The aim of this search is to find which of 10 films that contain gallium has an electron affinity of 3.489 eV, within 0.040 eV. The electron affinity is calculated with PBEsol in SIESTA for one candidate at a time. The following table collects the band gap of every candidate, taken from earlier calculations.

```
candidate        crystal structure    film  band gap (eV)
GaAlAs2(11-20)                 R3m   8.0 Å           1.05
Ga3As2P(010)                  Imm2   5.9 Å           0.29
AlGaO3(001)                   C2/m   5.6 Å           2.10
Ga3InN4(010)                    Cm   4.9 Å           0.92
GaInSb2(11-20)                P3m1   4.5 Å           1.33
GaInSbAs(11-20)                R3m   4.4 Å           1.39
GaAlN2(010)                 Pmc2_1  10.9 Å           2.36
Al2GaAsP2(010)                Imm2  11.7 Å           0.95
GaInTl2Se4(110)               P2/m  17.0 Å           0.25
Ga2InSb3(11-20)               P3m1   4.4 Å           1.11
```

The choice was guided by a trend seen in earlier results for films that contain gallium, namely that a larger band gap mostly comes with a smaller electron affinity. For Ga3As2P(010), the first candidate, the electron affinity is 4.873 eV. With the result too high, AlGaO3(001) is chosen next for its larger band gap of 2.10 eV. It gives 4.633 eV. The value exceeds the target, and the search therefore moves to a larger band gap. For GaAlN2(010), with a band gap of 2.36 eV, the result is 3.474 eV. This crystal therefore meets the target of 3.489 eV, and no further candidates need to be examined.